## Search among crystals of space group P4/mmm for a target transverse speed of sound

We searched 9 crystals of space group P4/mmm for one with a transverse speed of sound of 3.4 km/s (within 0.1 km/s). Candidates were calculated one after another with PBEsol in GPAW.

The candidates and their already known mean atomic masses were as follows.

\begin{tabular}{lr}
\hline
candidate & mean atomic mass (u) \\
\hline
TiGa & 59 \\
CaCuO2 & 34 \\
Ti2CuRu & 65 \\
AlGaRu2 & 75 \\
CsGeI2Br & 108 \\
SnPb3Te3Se & 150 \\
CsGeI2F & 96 \\
TiAl & 37 \\
CsGeI2Cl & 99 \\
\hline
\end{tabular}

We used a trend from earlier results for crystals of space group P4/mmm: those with a higher mean atomic mass mostly have a lower transverse speed of sound.

We started with CaCuO2, which gave 3.8 km/s. Since the result was too high, we chose TiGa, with a higher mean atomic mass (59 u). Its result was 3.4 km/s. This crystal met 3.4 km/s, which ended the search after two runs.